Which biaxial strain in the (001) plane brings the band gap of ZrHfO4 (Pc) to 3.91 eV, within 0.01 eV? PBEsol calculations in CP2K 2026.2 are made at several settings to find out. Before these calculations, all structures had been relaxed with r2SCAN. The available settings are limited to -1, -0.5, 0, +0.5 and +1 %.

The search starts at -1 %, which gives 3.96 eV. With the extreme setting, the first result was too high. The search therefore continued on the one remaining side with 0 %, which gave 3.88 eV. A linear estimate points to roughly -0.38 %, so the next run is at the nearest setting, -0.5 %. It gives 3.92 eV. This meets the target of 3.91 eV within the tolerance, and the search stops after three runs.

The following table gives every run described above, in order of execution.

```
strain (%)  band gap (eV)
-1                   3.96
0                    3.88
-0.5                 3.92
```